Finding the biaxial strain in the (001) plane at which TaNbAs2 (Imm2) reaches a set mean nearest-neighbour distance

Aim of these runs: find the biaxial strain in the (001) plane at which the mean nearest-neighbour distance of TaNbAs2 (Imm2) comes to 2.616 Å within 0.002 Å. Method: PBEsol, program: SIESTA 5.4.2. Runs are possible at -2.4, -1.2, 0, +1.2 and +2.4 % only, so I have to work with those points.

Run 1, at 0 %, gives 2.608 Å. The value so far is too low. Since stretching a crystal usually moves its atoms apart, I moved to +2.4 %, which gives 2.623 Å. Drawing a straight line through the last two results, I expect the target near +1.3 %. I run the closest setting, +1.2 %, and get 2.616 Å. Close enough to 2.616 Å. I stop the search after three runs.